### Selecting from crystals of space group R3m by band gap

The search covers 13 crystals of space group R3m, and ends when a candidate with a band gap of 1.9 eV, within 0.1 eV, is found. Each PBE calculation is done in GPAW 26.7.0. All structures used here had previously been relaxed with LDA. The mean atomic mass of each candidate is already known and is listed below.

| candidate | mean atomic mass (u) |
|---|---|
| AlGaIn2Sb4 | 101.7 |
| Ga3PO7 | 32.0 |
| SiSn2C | 69.4 |
| Y2Ni2SiTe | 75.1 |
| GeSn2C | 80.5 |
| GaInBi2 | 150.6 |
| SiGeSn2 | 84.5 |
| InCuPI | 84.1 |
| MgScGaO4 | 29.0 |
| K2TaNbO6 | 44.8 |
| Zn4CdSe2S3 | 62.8 |
| Ga2BiAs | 105.8 |
| HgPbS2 | 118.0 |

The choice is guided by earlier results for crystals of space group R3m: in these, the band gap is mostly smaller where the mean atomic mass is higher.

The search starts with AlGaIn2Sb4, which gives 0.0 eV. The result falls short of the target, so a crystal with a lower mean atomic mass is needed. K2TaNbO6, with 44.8 u, gives 1.9 eV. The search is complete after two runs, as this is the crystal sought.